The task is to find, among 13 crystals of three elements, a crystal whose elastic constant C12 is 56 GPa to within 3 GPa. Each candidate is calculated in turn with PET-MAD-S 1.6, using UPET.

For every candidate the mean nearest-neighbour distance is known from earlier calculations, and the table below summarises these values.

| candidate | mean nearest-neighbour distance (Å) |
|---|---|
| LiCdAg2 (P4/mmm) | 2.7674 |
| HfMoC (P3m1) | 2.1819 |
| MgCuSe2 (P-6m2) | 2.5309 |
| MgPb3Se4 (R-3m) | 2.9750 |
| TiAl2Pt (P3m1) | 2.6753 |
| LiZrPb2 (P4/nmm) | 2.9223 |
| Cu4BrCl3 (P3m1) | 2.3224 |
| Zr4C3N (Pm-3m) | 2.3432 |
| Lu4Bi3P (Pm-3m) | 3.0037 |
| Ti3AlSi (Pm-3m) | 2.4844 |
| Li3TlSe3 (Pm-3m) | 2.7780 |
| HgPtAs2 (R3m) | 2.4499 |
| InCuSe2 (R3m) | 2.4775 |

The choice of candidates is guided by earlier results for crystals of three elements, in which a larger mean nearest-neighbour distance mostly comes with a lower elastic constant C12. As a first candidate we take HfMoC, which gives 102 GPa. The result lies above the target. Following the rule of thumb, we pick a crystal whose mean nearest-neighbour distance is larger, namely MgCuSe2 (2.5309 Å), and obtain 67 GPa. From the last two results, a linear estimate gives a mean nearest-neighbour distance of roughly 2.6406 Å. Among the candidates left, TiAl2Pt is nearest with 2.6753 Å. The result is 93 GPa. The rule of thumb fails for TiAl2Pt, whose result lies further from the target than before. The mean nearest-neighbour distance alone does not settle the matter, and we carry on. Since we are above the target, the next candidate should have a larger mean nearest-neighbour distance. We choose Lu4Bi3P, whose mean nearest-neighbour distance is 3.0037 Å, and get 17 GPa. A straight line through the last two results puts the target at a mean nearest-neighbour distance of about 2.8352 Å. Of the candidates left, Li3TlSe3 is closest, at 2.7780 Å. It gives 18 GPa. That falls short of the target, so we move to LiCdAg2, which has a smaller mean nearest-neighbour distance of 2.7674 Å. The calculation gives 58 GPa. With this result the search is over, because this crystal is the one being sought.